Which strain along [001] under uniaxial stress gives LiBeP (P4/nmm) an isotopically pure lattice thermal conductivity at 300 K of 10.4 W/(m K)? The tolerance is 0.1 W/(m K). Runs with PET-OMAD-S in UPET settle this. The permitted settings are -0.75, 0, +0.75 and +1.5 %. Runs at other settings are not possible.

Starting at +0.75 % gives a value of 9.9 W/(m K).

This falls short of the target. A second setting is tried to see the trend. At +1.5 % the result is 9.4 W/(m K).

A straight line through the last two runs reaches the target at about 0.00 %. The nearest available setting is 0 %. It gives 10.4 W/(m K).

With 10.4 W/(m K), the run at 0 % lies within the tolerance. The search is complete after three runs.